The aim is the strain along [001] under uniaxial stress at which the transverse strain of HfTiNb2N4 (P2/m) comes to -0.337 %, within 0.040 %. The runs use PET-OMat-S in UPET. Only the settings -1, -0.5, +0.5 and +1 % can be computed.

A first calculation at -0.5 % returns 0.182 %. The current value is too high, and a crystal that is stretched in one direction usually shrinks across it. This points to +1 % as the next setting. It gives -0.354 %.

That result meets the target of -0.337 % within the tolerance. The search stops after two runs. Interpolating between the runs places exactly -0.337 % at about +0.952 %.